We used VASP 6.6.1 with r2SCAN to work out which pressure gave Rh (hcp) a lattice parameter a of 2.7071 Å, allowing 0.0009 Å either way. Only the settings 0, 1.5, 3, 4.5 and 6 GPa are admissible for the calculations.

Our first try was at 1.5 GPa, which came out at 2.7017 Å.
Since pressure usually shortens the lattice parameters, and our value was too low, we went to 0 GPa next. It came out at 2.7066 Å.
So we had hit the target within the tolerance and stopped.